Which of 10 films with (110) faces comes to an electron affinity of 2.025 eV, within 0.100 eV, was determined through successive RPBE calculations in PySCF, one candidate per run. Before the calculations, the structures were relaxed with PBEsol.

For each candidate, the band gap had already been calculated. These values are as follows.

| candidate | crystal structure | film | band gap (eV) |
|---|---|---|---|
| AlSb(110) | zinc blende | 17.5 Å | 0.7 |
| Zn2TeSe(110) | – | 8 Å, Te at the surface | 1.9 |
| ZnSe(110) | – | 8 Å, Se at the surface | 2.2 |
| CdSe(110) | zinc blende | 12.9 Å | 1.4 |
| InP(110) | – | 8 Å, P at the surface | 1.4 |
| LiAgCl2(110) | P4/mmm | 8.0 Å | 1.5 |
| EuS(110) | rock salt | 4.0 Å | 1.2 |
| Cs3I2Br(110) | P4/mmm | 9.4 Å | 3.7 |
| LiI(110) | rock salt | 10.5 Å | 3.6 |
| In2SbP(110) | – | 8 Å, Sb at the surface | 0.6 |

The choice was guided by earlier results for films with (110) faces, in which a larger band gap usually accompanied a smaller electron affinity. For AlSb(110), the first crystal calculated, the electron affinity is 4.165 eV. The result lies above the target, and the search moves to a larger band gap. For LiI(110) (3.6 eV) the calculation yields 2.038 eV. Its result meets the target of 2.025 eV within the tolerance, which identifies it as the crystal sought.